Question: at which biaxial strain in the (110) plane does the density of ZnGeP2 (I-42d) reach 4.187 g/cm³, within 0.006 g/cm³? I answer it with PBEsol calculations in the unnamed plane-wave code. The settings available to me are -1, -0.5, 0, +0.5 and +1 %, and no others.

Run 1, at -0.5 %, gives 4.245 g/cm³.
The last result is too high, and stretching a crystal usually lowers its density. I therefore chose 0 % as the next setting. Result: 4.215 g/cm³.
The linear estimate from the last two runs is about +0.47 %. Nearest setting available: +0.5 %. Result: 4.185 g/cm³.
The result matches the target of 4.187 g/cm³ closely enough, so I end the search.